**Finding the pressure that gives GaAl3N4 (P-43m) a chosen density**

Here the task is to find the pressure that brings the density of GaAl3N4 (P-43m) to 4.224 g/cm³, with a tolerance of 0.010 g/cm³. The runs are done with PBEsol in Quantum ESPRESSO 7.5. For this question I work with the settings 0, 4, 8, 12 and 16 GPa only, because those are the ones at which a run can be done.

Starting at 4 GPa, I find 4.082 g/cm³.

I have a value that is too low. Because pressure raises the density, the next setting to try is 12 GPa, and it yields 4.227 g/cm³. This is near enough to 4.224 g/cm³, and the search is finished.